# Finding the share of B replaced by Ga that gives Fe2B (I4/mcm) a chosen maximum atomic spin moment

The aim here is to find the share of B replaced by Ga at which Fe2B (I4/mcm) has a maximum atomic spin moment of 1.790 μB, within 0.010 μB. The maximum atomic spin moment was calculated with PBEsol in the unnamed code. The setting can take only the values 0, 6.25, 12.5 and 25 %, and no other values were available for the calculations.

A first run at 12.5 % gives 1.844 μB.
The value is above the target. Since one run alone cannot tell us which way to go, we tried 25 % next and obtained 1.947 μB.
Fitting a straight line to the last two points gives an estimate of about 5.9 %. The next run is at the nearest available setting, 6.25 %, and gives 1.786 μB.
This is within the tolerance of the target, and the search ends here.